The aim here is to find the pressure at which GeSn2C (P-4m2) has a volume per atom of 21.83 Å³ to within 0.10 Å³. We address this with PET-OMat-S in UPET. Runs are available at 0, 2, 4 and 6 GPa and at no other settings.

The first run, at 0 GPa, gives 22.65 Å³. The value so far is too high. Since pressure lowers the volume per atom, the next run moved to 2 GPa, which gave 22.04 Å³. The direction was right, but the step was too small. A run at 6 GPa gives 21.02 Å³. The results at 2 GPa and 6 GPa lie on either side of the target, so 4 GPa, which lies between them, is the next setting to try. It gives 21.52 Å³. The target of 21.83 Å³ is bracketed by the results for 2 GPa and 4 GPa, adjacent settings, but both miss the tolerance. The best available choice is 2 GPa, giving 22.04 Å³. Drawing a straight line between the two results, the target would be reached at about 2.8 GPa.